The aim here is to find the biaxial strain in the (001) plane at which the density of AlGaIn2Sb4 (P-4m2) equals 5.398 g/cm³ to within 0.009 g/cm³. The calculations use PBEsol as implemented in VASP. Calculations are available only at -1.2, 0, +1.2 and +2.4 %.

A first calculation at 0 % yields 5.331 g/cm³. It is known that stretching a crystal usually lowers its density. Given a result that is too low, the search continued with -1.2 %, which gave 5.395 g/cm³. This meets the target 5.398 g/cm³ within the tolerance, and no further run is needed.